The aim is a Fermi velocity of 3.33 ×10⁵ m/s for CoPdSO (R3m), within 0.04 ×10⁵ m/s, by changing the strain along [0001] under uniaxial stress. Each setting was calculated with PBEsol, using Quantum ESPRESSO 7.5. Keep in mind that we can only run the calculations at -2.4, -1.2, 0, +1.2 and +2.4 %, so the answer has to be one of those settings.

I started at +2.4 %, which gives 2.53 ×10⁵ m/s. Starting at an extreme setting has a useful consequence here: the value was too low, so every remaining candidate lies on the same side. The next run used +1.2 % and returned 2.71 ×10⁵ m/s. If the value changed linearly, the target would be reached near −2.9 %. So the next run is at −2.4 %, the nearest setting available, giving 3.35 ×10⁵ m/s. That is close enough to 3.33 ×10⁵ m/s, so no further runs were needed.